At what number of layers does the ionisation energy of SnSeS (P2/m) reach 6.99 eV, to within 0.01 eV? We answer this with calculations using PBE0 in the unnamed code. Before these calculations, the structures were relaxed with a different method, PBE+D3(BJ). We can carry out runs at 1, 2, 3 and 5 layers and at no other settings.

We begin at 5 layers and obtain 6.95 eV. An extreme setting was used first, and it produced a value below what we want. The search can only go one way from there. The next run, with 3 layers, gives 6.96 eV. The result has moved towards the target without reaching it, so we go further, to 2 layers, and find 6.99 eV. This meets the tolerance, and no further runs are needed.